In this section I look among 16 crystals that contain oxygen for one whose mean nearest-neighbour distance is 1.805 Å, to within 0.020 Å. Each candidate was calculated in turn with r2SCAN, using the unnamed plane-wave code. For each candidate the mean atomic mass is already known. It is listed in the following table.

| candidate | mean atomic mass (u) |
|---|---|
| La3NbO7 (Pnma) | 56.5 |
| CdCuO2 (P3m1) | 52.0 |
| HfGeO4 (I4_1md) | 52.5 |
| BaHgO2 (R-3m) | 92.5 |
| ZrHfGe2O8 (C2/m) | 45.2 |
| MgZnSnO3 (P3m1) | 42.7 |
| ZnSnO2 (P-6m2) | 54.0 |
| Ba4CdO5 (I4/m) | 74.2 |
| KLiBi2O6 (R3m) | 56.0 |
| TaVAl2O8 (I-4) | 34.5 |
| SrCaTiPtO6 (I-4) | 46.7 |
| Ba2SrHf3O9 (Cmmm) | 69.4 |
| YScO3 (R-3) | 36.4 |
| WMoO6 (P4/n) | 47.0 |
| MgZn4O5 (Imm2) | 36.6 |
| Be4S3O (P-43m) | 18.5 |

To choose among the candidates, I rely on a trend seen in earlier results for crystals that contain oxygen: where the mean atomic mass is higher, the mean nearest-neighbour distance is mostly larger as well. The search starts with Ba2SrHf3O9. Its mean nearest-neighbour distance is 2.244 Å. Too high. The next choice is therefore TaVAl2O8, with a lower mean atomic mass of 34.5 u. Its result is 1.788 Å. I stop here, since this crystal meets the target of 1.805 Å.